I looked for a crystal among 13 crystals that contain magnesium whose volume per atom is 9.5 Å³ to within 0.8 Å³, computing one at a time with PET-OMAD-S in UPET. Candidates and their known mean atomic mass:

| candidate | structure | mean atomic mass (u) |
|---|---|---|
| Mg2CdSeS2 | Cmc2_1 | 51 |
| MgIn4CdS8 | F-43m | 61 |
| Mg3ZnO4 | Cmmm | 25 |
| MgHfH3 | Cmcm | 41 |
| MgHg2SeS2 | P3m1 | 95 |
| MgGeN2 | I-42d | 31 |
| Mg2ZnCd3Te6 | C222 | 101 |
| Mg2VGaP4 | I-4 | 37 |
| SrMg2ZnIn | I4mm | 63 |
| Mg4HfN4 | P-43m | 37 |
| MgTaNbO6 | P-42_1m | 44 |
| MgSn2PbTe4 | Imma | 122 |
| MgTaOs2C4 | P4mm | 79 |

The choice uses a trend from earlier results for crystals that contain magnesium: where the mean atomic mass is higher, the volume per atom is mostly larger too.

First candidate MgIn4CdS8, result 22.5 Å³.

Above the target. A lower mean atomic mass is tried with Mg3ZnO4 (25 u), which gives 9.5 Å³.

It matches 9.5 Å³, which ends the search after two runs.